**Which of the films that contain cadmium came closest to the wanted electron affinity**

Which of 11 films that contain cadmium had an electron affinity of 3.84 eV, within 0.03 eV? To find out, we calculated the electron affinity of one candidate at a time, using r2SCAN in VASP 6.6.1. All structures had been relaxed with PBE before we ran the calculations described here. Earlier calculations had given us the band gap for each candidate. The table below lists them.

| candidate | crystal structure | film | band gap (eV) |
|---|---|---|---|
| CdSiAs2(110) | I-42d | 4.2 Å | 1.23 |
| CdTe(11-20) | wurtzite | 11.6 Å | 1.83 |
| Mg5CdO6(100) | C2/m | 9.2 Å | 1.49 |
| Cd3TeSeS(100) | Imm2 | 6.6 Å | 1.58 |
| Cd2SeS(11-20) | R-3m | 4.0 Å | 1.38 |
| CdPdO2(110) | Pmna | 5.3 Å | 0.95 |
| CdSb(001) | Pbca | 8.7 Å | 0.96 |
| Zn4CdSe5(11-20) | R3m | 8.2 Å | 2.13 |
| ZnCdSeS(11-20) | P3m1 | 6.1 Å | 2.43 |
| CdO(001) | rock salt | 11.9 Å | 0.15 |
| Cd2HgSeS2(11-20) | P3m1 | 6.4 Å | 1.64 |

Our choice was guided by earlier results for films that contain cadmium. In those, a larger band gap had mostly come with a smaller electron affinity. We started with CdSiAs2(110). Its electron affinity was 4.37 eV. Too high. We moved to a crystal with a larger band gap and chose CdTe(11-20), at 1.83 eV. Its result was 3.82 eV. That was close enough, and we had found the crystal we were after.